This section determines the biaxial strain in the (0001) plane at which the density of Hf3Ge3N8 (P-6) equals 7.25 g/cm³ to within 0.02 g/cm³, using r2SCAN calculations in VASP 6.6.1. The set of settings at which runs are possible is limited to -3, -2, -1 and 0 %.

The initial run is made at 0 % and yields 7.04 g/cm³. The current value is too low. It is known that stretching a crystal usually lowers its density. The search therefore moves to -1 %, which yields 7.14 g/cm³.

The straight line through the two most recent results meets the target at roughly -2.1 %. At -2 %, the nearest setting that can be used, the calculation gives 7.24 g/cm³. This value meets the target of 7.25 g/cm³ within the tolerance, and no further run is needed.